## Band gap of SiGe (zinc blende) as a function of biaxial strain in the (001) plane

This search varies the biaxial strain in the (001) plane for SiGe (zinc blende). The target is a band gap of 1.691 eV, give or take 0.009 eV. The calculations use PBE0 in PySCF 2.15.1. The crystal structures were relaxed beforehand with PBEsol. Calculations can be done for -1.5, -1, -0.5 and 0 % and for no other setting.

The first run, at 0 %, gives 1.754 eV. The first run sat at the edge of the available settings. Its value came out too high. All remaining candidates lie on one side, and −1 % is next. It yields 1.631 eV.

By a linear estimate, the target lies at about −0.51 %. The next run is at −0.5 %, the nearest available setting. It yields 1.693 eV. This is close enough to the target of 1.691 eV. The search is complete.